The following question is considered: at which biaxial strain in the (100) plane is a minimum optical phonon frequency of 96.8 cm⁻¹ obtained for Sr2TiO4 (I4/mmm), within 1.0 cm⁻¹? It is answered by calculations with PBEsol in SIESTA. The settings open to calculation are restricted to -1.5, -0.75, 0, +0.75 and +1.5 %.

The starting point is +0.75 %, for which 117.2 cm⁻¹ is found. The value obtained is too high. To establish which way to go, a further run is carried out at +1.5 %, which yields 97.1 cm⁻¹. This is within the tolerance, and the search ends.